Problem: which of the 11 crystals that contain germanium has a density of 5.012 g/cm³, to within 0.200 g/cm³? The density is calculated with rev-vdW-DF2 in CP2K 2026.2, one candidate at a time.

For every candidate the mean atomic mass is known in advance:

```
candidate,structure,mean atomic mass (u)
SiGe3,P3m1,61
GeSb2Se4,R3m,90
Ge4SeS3,R3m,58
Si2GeO6,C2,25
Zr3Si3Ge2C4,P3m1,46
Ge3Sn,P3m1,84
Ti4Pd3PtGe4,P-43m,83
LiPt2Ge,Heusler,117
HfSi4Ge2C3,R3m,47
Ge2SnSb2S6,R3m,64
Si5Ge2C5,P3m1,29
```

Earlier results suggest that, for crystals that contain germanium, a higher mean atomic mass usually comes with a higher density, so we choose accordingly. First, GeSb2Se4: 5.643 g/cm³. Since the value exceeds the target, we choose a lower mean atomic mass: Ge3Sn (84 u), which gives 5.150 g/cm³. That matches the target within the tolerance, and the search is complete after two runs.